Task: find the biaxial strain in the (100) plane at which NiCu3 (Cmmm) has a volume per atom of 11.65 Å³, within 0.03 Å³. The runs use PET-OMat-S in UPET 0.3.1. Runs are possible only at -2.4, -1.2, 0, +1.2 and +2.4 %.

First run: 0 %. Result: 11.47 Å³. The current value is too low. Physics tells us that stretching a crystal usually gives it more volume. This points to +1.2 %, which gives 11.63 Å³. The result is close enough to 11.65 Å³. The search ends after two runs.